For 10 crystals of space group R3m, the question is which one reaches a minimum direct gap of 1.672 eV within 0.060 eV. One candidate after another is calculated with PBEsol, using VASP 6.6.1.

Values of the mean nearest-neighbour distance, taken from earlier calculations, are shown for every candidate in the table.

| candidate | mean nearest-neighbour distance (Å) |
|---|---|
| HfSiGe4N8 | 1.9308 |
| AgNO3 | 1.5286 |
| AlGa3P4 | 2.3561 |
| Zn2Cd3Se5 | 2.5301 |
| NaAsBrN | 2.4277 |
| Zn3Ga2O6 | 1.9535 |
| MgAlGa3CdSe8 | 2.5721 |
| LiNbO3 | 1.8981 |
| Mg2Zn2SeS3 | 2.3876 |
| BaSrIN | 2.8807 |

Previous results show a trend within crystals of space group R3m: a larger mean nearest-neighbour distance mostly goes with a smaller minimum direct gap. The search uses this to choose.

1. For the first candidate, Mg2Zn2SeS3, the minimum direct gap comes out as 1.748 eV.
2. Too high a result leads to NaAsBrN, a candidate with a larger mean nearest-neighbour distance (2.4277 Å). The calculation gives 1.689 eV.

That crystal meets the target of 1.672 eV, and the search stops here.